Sifting through crystals of two elements for a given elastic constant C44

Among 8 crystals of two elements, the aim is one with an elastic constant C44 of 8 GPa, give or take 1 GPa. The elastic constant C44 is calculated with r2SCAN+D3(BJ) in GPAW for one candidate after another. Previous calculations supply the volume per atom for all of the candidates, collected here.

```
candidate,structure,volume per atom (Å³)
CaB6,Pm-3m,10.01
Li3Pb,Fm-3m,17.88
InP,wurtzite,25.31
Rb2Te,antifluorite,50.85
SrTe,rock salt,37.01
HgCl,I4/mmm,27.13
LiMg,CsCl type,19.65
CsI,CsCl type,47.65
```

Guided by earlier results for crystals of two elements, the search relies on the finding that those with a larger volume per atom mostly show a lower elastic constant C44.

To begin, CaB6 is calculated. Its elastic constant C44 is 47 GPa.

Above the target, then. Next in line is CsI, chosen for its larger volume per atom of 47.65 Å³, and it gives 8 GPa.

This is the crystal the search was looking for, found after two runs.